### Minimum direct gap screening of films that contain phosphorus against a target value

The aim is to find which of 11 films that contain phosphorus has a minimum direct gap of 1.739 eV, to within 0.050 eV. The minimum direct gap is calculated for one candidate at a time with LDA in the unnamed plane-wave code.

The candidates and their mean nearest-neighbour distance, as obtained in earlier calculations, are tabulated below.

\begin{tabular}{lrrr}
\hline
candidate & crystal structure & film & mean nearest-neighbour distance (Å) \\
\hline
Ga2SbP(11-20) & – & 8 Å, P at the surface & 2.3899 \\
Al2GaP3(11-20) & P3m1 & 7.7 Å & 2.3152 \\
InP(10-10) & wurtzite & 7.1 Å & 2.4716 \\
Ga2In3As2P3(010) & Imm2 & 8.1 Å & 2.4306 \\
Ga2AsP(11-20) & R3m & 9.7 Å & 2.3416 \\
In3Sb2P(110) & – & 14 Å, P at the surface & 2.6695 \\
Ga3AsP2(11-20) & P3m1 & 5.8 Å & 2.3347 \\
GaAlP2(11-20) & P3m1 & 9.6 Å & 2.3133 \\
Ga5AsP2N2(11-20) & R3m & 3.6 Å & 2.0233 \\
In3AsP2(11-20) & P3m1 & 6.2 Å & 2.5246 \\
InCuPI(11-20) & R3m & 6.2 Å & 2.3524 \\
\hline
\end{tabular}

For films that contain phosphorus, previous results indicate that the minimum direct gap is mostly smaller where the mean nearest-neighbour distance is larger, and the search makes use of this. The first candidate is In3AsP2(11-20), whose minimum direct gap comes out at 0.744 eV. The result lies below the target. The next choice, GaAlP2(11-20), has a smaller mean nearest-neighbour distance of 2.3133 Å and gives 1.739 eV. This is the crystal that was sought, and the search ends here.